We look among 10 films that contain oxygen for one with an electron affinity of 4.49 eV, within 0.05 eV. The electron affinity is calculated with WC in SIESTA 5.4.2, one candidate after another. The table below lists the band gap of each candidate, as known from earlier calculations.

```
candidate,crystal structure,film,band gap (eV)
WPbO4(001),I4_1/a,8.9 Å,3.0
PbCO3(010),Pnma,10.3 Å,3.2
Ag2O(111),Pn-3m,8.1 Å,0.6
Mg3ZnCd2O6(100),–,"13 Å, Cd at the surface",0.5
SnO2(001),rutile,8.0 Å,0.3
LaVO4(100),I4_1/amd,11.3 Å,2.8
YVO4(110),I4_1/amd,5.0 Å,3.1
HfTiO4(100),I-4m2,7.8 Å,3.0
CO2(001),P4_12_12,12.7 Å,5.3
LaOF(11-20),R-3m,4.0 Å,4.2
```

The search is guided by a trend seen in earlier results for films that contain oxygen, namely that those with a larger band gap mostly have a smaller electron affinity.

We begin with PbCO3(010), whose electron affinity comes out at 3.33 eV. This is too low, so the next candidate should have a smaller band gap. We take LaVO4(100), with a band gap of 2.8 eV, and obtain 4.09 eV. To raise the value, the next candidate is Ag2O(111), with a smaller band gap, namely 0.6 eV. Its result is 4.58 eV. The search ends here without a match. Taken together, the results so far and the rule that guided the search place the wanted crystal at a band gap between 0.6 eV and 2.8 eV. However, none of the candidates still untried falls in that interval. The nearest result came from Ag2O(111), with 4.58 eV.